**Determination of the strain along [100] under uniaxial stress that yields a target volume per atom in ScCu2PS2 (I4/mmm)**

For ScCu2PS2 (I4/mmm), the strain along [100] under uniaxial stress is sought at which the volume per atom comes to 17.53 Å³, with a tolerance of 0.01 Å³. The runs are PET-OMAD-S calculations performed in UPET. Runs can be performed at -3, -2, -1 and 0 % and at no other settings.

The first run, at 0 %, gives 17.73 Å³.

The current value is too high. It is known that stretching a crystal usually gives it more volume. The search therefore moves to −1 %, which yields 17.66 Å³.

Linear estimation from the last two results places the target near −2.9 %. The closest setting available is −3 %, where the value is 17.53 Å³.

The target, 17.53 Å³, is thus reached within the tolerance after three runs.